Finding the share of Se replaced by Te that gives Hf4Se5S3 (single layer) the wanted lattice parameter a

For Hf4Se5S3 (single layer), we search for the share of Se replaced by Te that gives a lattice parameter a of 3.7662 Å, with a tolerance of 0.0100 Å. The calculations use SevenNet-l3i5 in SevenNet. The settings we are able to run are 0, 20, 60, 80 and 100 %, and no others.

We start at 80 % and get 3.8345 Å.

Since the value is too high and one run gives no direction, we try 20 % next, which gives 3.7427 Å.

Since the target falls between the runs at 20 % and 80 %, the next run is at 60 %, between the two. The result is 3.7995 Å.

The search ends without a match. The results for 20 % and 60 %, which sit next to each other, bracket the target of 3.7662 Å, yet both miss it by more than the tolerance. 20 % is closer, at 3.7427 Å, and a linear estimate puts the target at about 37 %.